For BaS (rock salt), the biaxial strain in the (001) plane is varied until the strain normal to the plane reaches -0.66 % within 0.07 %. Each run is a PBEsol calculation in VASP. Results are available for -2, -1, +1 and +2 %, and nowhere in between.

Starting at -2 % gives a value of 0.69 %. So far the result is too high, and a crystal that is stretched in a plane usually gets thinner across it. This points to +1 % as the next setting. It gives -0.33 %. By a linear estimate from the last two runs, the target lies at about +2.0 %. Running at +2 %, the nearest available setting, gives -0.66 %. With the target of -0.66 % met within the tolerance, the search ends.